## Pressure and the volume per atom of SrZn2Ge2 (I4/mmm)

Calculations with PBE in GPAW 26.7.0 are used to identify the pressure that brings the volume per atom of SrZn2Ge2 (I4/mmm) to 20.56 Å³, within 0.03 Å³. Calculations can be performed only at the following settings: 0, 0.5, 1 and 1.5 GPa.

The search begins at 1 GPa, where the result is 20.63 Å³.

The result so far is too high. The relation that pressure lowers the volume per atom determines the side on which the search continues, and the calculation at 1.5 GPa yields 20.46 Å³.

Although the results for the adjacent settings 1 GPa and 1.5 GPa enclose the target of 20.56 Å³, both lie outside the tolerance. Of the two, 1 GPa gives the closer value, 20.63 Å³. On a linear interpolation the target would be reached at about 1.21 GPa.